The strain along [010] under uniaxial stress at which the mean nearest-neighbour distance of SrZrO3 (Pnma) equals 2.1854 Å, to within 0.0008 Å, is found by calculations in CP2K 2026.2 with rev-vdW-DF2. Only the following settings are available for calculation: -1.5, -0.75, 0, +0.75 and +1.5 %.

First run: 0 %, result 2.1972 Å. The current result is too high. It is known that stretching a crystal usually moves its atoms apart. The search therefore moves to −1.5 %, which yields 2.1859 Å. The result lies within the tolerance, and the search stops here, after two runs.